Among 10 elemental crystals, one with a shear modulus of 42.2 GPa (tolerance 4.0 GPa) is sought. The shear modulus is calculated candidate by candidate using SevenNet-l3i5 in SevenNet. Earlier calculations give the following volume per atom for the candidates:

| candidate | structure | volume per atom (Å³) |
|---|---|---|
| Ir | hcp | 14.5 |
| Te | Pm-3m | 32.7 |
| As | Pm-3m | 20.3 |
| Se | Pm-3m | 22.6 |
| C | diamond | 5.7 |
| Mg | fcc | 23.0 |
| Sn | diamond | 36.8 |
| Pd | hcp | 15.5 |
| Sr | fcc | 54.8 |
| Ge | Ia-3 | 22.0 |

In earlier results for elemental crystals, those with a larger volume per atom have mostly had a lower shear modulus. This trend, which holds for elemental crystals, is used to guide the choice. First, Mg is calculated: 9.1 GPa. Too low, so As is chosen next for its smaller volume per atom of 20.3 Å³. Its result is 43.6 GPa. This is the crystal that matches 42.2 GPa, so the search finishes here.